## Finding the share of S replaced by Se that gives Li2S (antifluorite) a specified mean nearest-neighbour distance

For Li2S (antifluorite), the share of S replaced by Se is sought at which the mean nearest-neighbour distance equals 2.4771 Å within a tolerance of 0.0070 Å. The calculations are done with PBE in VASP 6.6.1. A run may be performed at each of the settings 0, 25, 50, 75 and 100 %, but at no other setting.

The initial calculation at 100 % yields 2.6042 Å. The first run, at the extreme setting, gave a value that was too high, which leaves only one direction open. The run at 50 % comes next and yields 2.5201 Å. A linear estimate from the last two results places the target at about 24 %. The closest setting available, 25 %, gives 2.4976 Å. The straight line through the two most recent results meets the target at roughly 2 %. At 0 %, the nearest setting available, the result is 2.4739 Å. This result is acceptable within the tolerance, which ends the search.